We want to know at which pressure the band gap of SnPbSeS (Amm2) comes to 1.286 eV, allowing a deviation of 0.020 eV. Calculations with PBE0@PBE in GPAW 26.7.0 give the answer. For the structure relaxation, r2SCAN was used, which is not the method behind the values shown here. The set of allowed settings is limited to 0, 2, 4 and 6 GPa.

As a starting point, we take 0 GPa. The result is 1.741 eV. The first run used a setting at one end of the range, and its value came out too high. Only settings on one side remain, so the next run uses 2 GPa. It gives 1.546 eV.

If we draw a straight line through the last two results, it meets the target at roughly 4.7 GPa. We use the closest setting, 4 GPa, and obtain 1.398 eV. Following a straight line through the last two points, the target should lie near 5.5 GPa. So the next run is at 6 GPa, the closest setting, and gives 1.275 eV. That is close enough to 1.286 eV, and no further runs are needed.